At which biaxial strain in the (001) plane does the in-plane stress of Pd3As (I-4) reach 1.19 GPa, within 0.20 GPa? We answer this with r2SCAN calculations in VASP. Only the settings -2, -1, +1 and +2 % are available for runs.

We start at −1 % and get −1.21 GPa. The current value is too low. Since more stretching needs more tensile stress, we choose +2 %, and the result is 2.22 GPa. Draw a straight line through the last two results: it hits the target near +1.1 %. The nearest setting we can use is +1 %, and it gives 1.14 GPa. The result is within the tolerance, so no more runs are needed. The search took three runs.